InN (wurtzite): choice of share of In replaced by Al for a target volume per atom

For InN (wurtzite), the share of In replaced by Al is varied until the volume per atom comes within 0.200 Å³ of 10.990 Å³. All runs use MACE-MPA-0+D3(BJ) in MACE 0.3.16. No setting other than 0, 25, 50, 87.5 and 100 % is open for a run.

First run: 14.216 Å³ at 25 %. This is too high. One run does not show which way to go, so a second run is made at 50 %. It gives 12.751 Å³. The last two points, joined by a straight line, meet the target at about 80 %. The closest setting on offer is 87.5 %. There the value is 11.015 Å³. This is within the tolerance of the target. The search ends.